At which pressure does the lattice parameter c of Zr2Ni (I4/mcm) reach 5.13 Å, within 0.01 Å? We answer this with calculations using PBE in CP2K. Runs can be done at 0, 1.5, 3 and 6 GPa, and at no other setting.

The first run, at 1.5 GPa, gives 5.21 Å. At this point the result is too high. It is known that pressure usually shortens the lattice parameters. Applying this, the next setting is 3 GPa, and the run gives 5.18 Å. The linear estimate from the last two runs is about 5.5 GPa. At 6 GPa, the nearest available setting, the result is 5.13 Å. The run at 6 GPa gives 5.13 Å and meets the target. In total, three runs were made.